**Screening crystals that contain aluminium for a target minimum direct gap**

The target is a minimum direct gap of 1.2 eV, within 0.1 eV, among 11 crystals that contain aluminium. We evaluate the candidates singly with LDA in Quantum ESPRESSO. The table below lists the volume per atom of every candidate from earlier calculations.

| candidate | structure | volume per atom (Å³) |
|---|---|---|
| NbAlPb2O6 | Pmm2 | 11.87 |
| Sc2AlInN4 | P2/m | 10.58 |
| ScAlCO | R-3m | 11.20 |
| AlB4N5 | Cm | 9.00 |
| TaAlO4 | P-4m2 | 9.52 |
| LaAlH6 | R-3m | 9.17 |
| AlBN2 | P-4m2 | 7.90 |
| LiAlO2 | R-3m | 7.78 |
| Al2GaAsP2 | P3m1 | 20.68 |
| Al2Te3 | Cc | 30.13 |
| GaAlP2 | P3m1 | 19.80 |

The choice follows a trend in earlier results for crystals that contain aluminium: a larger volume per atom usually comes with a smaller minimum direct gap.

1. We begin with GaAlP2, which gives 1.6 eV.
2. Too high. The next candidate, Al2GaAsP2, has a larger volume per atom (20.68 Å³) and yields 1.6 eV.
3. Since the value lies above the target, we choose a larger volume per atom and calculate Al2Te3 (30.13 Å³), which gives 1.3 eV.

That matches the target of 1.2 eV, and the search stops after three runs.